This report tracks a search for the pressure that brings the lattice parameter c of CsCrP2Se7 (C2) to 6.8884 Å within 0.0300 Å, using PBE in CP2K. The available settings are limited to 0, 0.5, 1, 1.5 and 2 GPa.

The first result, at 0 GPa, is 7.5771 Å. The value so far is too high. Since pressure usually shortens the lattice parameters, the next run used 1 GPa, which gave 7.0992 Å.

A straight line through the last two runs reaches the target at about 1.44 GPa. The nearest available setting, 1.5 GPa, gives 6.9804 Å. The last two runs, joined by a straight line, point to about 1.89 GPa. The nearest setting available is 2 GPa, which gives 6.8840 Å. The result meets the target of 6.8884 Å within tolerance, and the search is complete.